Which of these 13 crystals that contain potassium has a mean nearest-neighbour distance of 2.82 Å, within 0.04 Å? We calculate the mean nearest-neighbour distance one candidate at a time, using PET-MAD-S 1.6 in UPET. Candidates and their known mean atomic mass:

```
candidate    structure  mean atomic mass (u)
K4Se5S              Cm                 58.33
K2TlWF6          Fm-3m                 58.04
KBr2Cl          P4/mmm                 58.59
CsK3Ag2BiSb         Pm                 99.59
K2GeSnCl6       P4/mmm                 48.22
CsKPtF6          F-43m                 53.45
Cs2KAgF6         Fm-3m                 52.68
K2LiVS4           Fddd                 33.04
KLaNb2O6        P4/mmm                 45.98
CsKAgSbCl6      P4/nmm                 61.43
KCdSb           P4/nmm                 91.09
RbKZrF6          P-3m1                 36.64
KLaTiO4         P4/nmm                 41.41
```

In earlier results for crystals that contain potassium, mean atomic mass and mean nearest-neighbour distance mostly rise together. A higher mean atomic mass points to a larger mean nearest-neighbour distance. The next candidate is picked on that basis.

Start: K2LiVS4, with a mean nearest-neighbour distance of 2.46 Å. Too low, so we look for a higher mean atomic mass. Cs2KAgF6 has 52.68 u. It gives 2.38 Å. For Cs2KAgF6 the result moved away from the target. The mean atomic mass is a rough guide only. We continue. To raise the result, the next candidate is CsKAgSbCl6, whose mean atomic mass of 61.43 u is higher. It gives 2.83 Å. That matches the target of 2.82 Å. This is the crystal sought.